This part of the data set asks at which strain along [001] under uniaxial stress the maximum zone-centre phonon frequency without LO shift of Ge5C3 (P-43m) reaches 582 cm⁻¹, within 1 cm⁻¹. The answer comes from calculations with PBE in VASP. The settings covered by the runs are -2, -1, 0, +1 and +2 %. No other settings can be checked with this data.

At -2 %, the first calculation gives 591 cm⁻¹. The first run used a setting at one end of the available range, and its value came out too high. Only settings on one side of it remain, so the next run uses -1 %. It gives 589 cm⁻¹. Following a straight line through the two most recent runs, the target would be met at roughly +2.5 %. At +2 %, the nearest setting, the result is 578 cm⁻¹. A straight line through the last two runs reaches the target at about +0.9 %. The nearest available setting is +1 %, which gives 582 cm⁻¹. This meets the target of 582 cm⁻¹ within the tolerance. The search took four runs in total.